# Search over biaxial strain in the (0001) plane for the wanted mean nearest-neighbour distance of WC (WC type)

This part of the work searches over biaxial strain in the (0001) plane for WC (WC type) until its mean nearest-neighbour distance matches 2.2255 Å to within 0.0020 Å, using r2SCAN calculations in VASP 6.6.1. Only -1.5, 0, +1.5 and +3 % are open to us as settings for the runs.

First up is the run at -1.5 %, which gives 2.1834 Å. So far the result is too low. Since stretching a crystal usually moves its atoms apart, we moved to +1.5 % next, and that gave 2.2114 Å. A straight line through the last two runs reaches the target at about +3.0 %. The nearest setting we can use is +3 %, which gives 2.2262 Å. This is close enough to the target of 2.2255 Å, and we stop after three runs.